I looked for the pressure at which the density of ZrRu3C (Pm-3m) comes to 10.16 g/cm³, within 0.01 g/cm³, using r2SCAN in GPAW. We can only run the calculations at 0, 2, 4 and 6 GPa.

The first setting is 4 GPa. The result is 10.12 g/cm³.

The value so far is too low. Since pressure raises the density, the next run was 6 GPa, which gave 10.19 g/cm³. The search ends without a setting inside the tolerance. 4 GPa and 6 GPa are neighbours, and 10.16 g/cm³ falls between their results, yet both miss it. 6 GPa comes closest with 10.19 g/cm³. Interpolating linearly between the two gives about 5.1 GPa for 10.16 g/cm³.